We look for the share of S replaced by As that brings the maximum gap near the Fermi level of KYS2 (R-3m) to 2.37 eV, allowing a deviation of 0.09 eV. The runs are PBE calculations carried out in VASP. Calculations are available only at 0, 7.14, 12.5 and 25 %, so the answer has to be chosen from among these settings.

At 25 %, the first run gives a value of 0.48 eV. We started at one end of the available settings, and the value there is too low. Only the settings on the opposite side can help, so the next run uses 12.5 % and yields 1.51 eV. Taking the last two runs as points on a straight line puts the target at roughly 2.1 %. Running at 0 %, as near to that as the settings allow, gives 2.36 eV. That is the answer: 0 %, with a value of 2.36 eV, meets the target of 2.37 eV, found after three runs.